Target: a basal-plane Drude plasma energy of 3.940 eV for Ta2C (CdI2 type), with a tolerance of 0.010 eV. We vary the biaxial strain in the (0001) plane and calculate each case with r2SCAN in the unnamed code. The settings we can actually compute are -3.6, -2.4, -1.2 and 0 %, and no others.

The first calculation is at 0 %, and it gives 3.727 eV. The first run used a setting at the end of the range. Its result was too low. Only settings on one side remain. The next run uses −2.4 %. It gives 3.860 eV.

A straight line through the last two runs reaches the target at about −3.8 %. The nearest available setting is −3.6 %, and it gives 3.934 eV. This is close enough to 3.940 eV, within the tolerance. The search ends after three runs.